Problem: at which thickness of a film with (0001) faces does the density of states near the Fermi level of Co (P6_3/mmc) reach 0.88 states/eV per atom, within 0.01 states/eV per atom? We answer this with PBE calculations in GPAW. Calculations are available only at the following settings: 6.1, 10.1, 14.1 and 18.2 Å.

A first calculation at 10.1 Å returns 0.97 states/eV per atom. So far the value is above the target. A second point at 14.1 Å gives 0.90 states/eV per atom. The last step helped but did not go far enough. At 18.2 Å the result is 0.88 states/eV per atom. That value lies close enough to the target of 0.88 states/eV per atom, and the search stops after three runs.

All of the runs discussed in the steps above are summarised in the table that follows, in the order they were made.

| thickness (Å) | DOS within 0.2 eV of the Fermi level (states/eV per atom) |
|---|---|
| 10.1 | 0.97 |
| 14.1 | 0.90 |
| 18.2 | 0.88 |